### Finding a target ionisation energy in films that contain arsenic

The task is to find, among 10 films that contain arsenic, a crystal with an ionisation energy of 5.13 eV, give or take 0.02 eV. We compute the candidates one by one with PBEsol in GPAW. All crystal structures had been relaxed with r2SCAN before these calculations.

Here is the band gap of each candidate, taken from earlier calculations.

| candidate | crystal structure | film | band gap (eV) |
|---|---|---|---|
| Al2GaSb2As(010) | Imm2 | 12.7 Å | 0.503 |
| AlGa3As3P(010) | Cm | 7.9 Å | 1.109 |
| Ga3In2As5(010) | Cm | 4.1 Å | 1.618 |
| Al2InBi2As(010) | Cm | 4.5 Å | 1.297 |
| In2AsN(100) | Pmn2_1 | 5.8 Å | 0.610 |
| Ga2InAs2P(100) | Imm2 | 4.1 Å | 1.752 |
| GaIn2SbAs2(010) | Imm2 | 12.9 Å | 0.563 |
| Al2Ga2AsP3(010) | Cm | 9.8 Å | 0.935 |
| BeSiAs2(110) | I-42d | 15.1 Å | 0.429 |
| In2SbAs(11-20) | R3m | 6.7 Å | 0.344 |

Among films that contain arsenic, band gap and ionisation energy mostly rise together: a larger band gap tends to mean a higher ionisation energy. This guides our choice. The search begins with GaIn2SbAs2(010). The result is 4.51 eV. That falls short. A larger band gap should help, so we take Ga3In2As5(010) with 1.618 eV. It yields 5.12 eV. That is the crystal we were after. The search ends.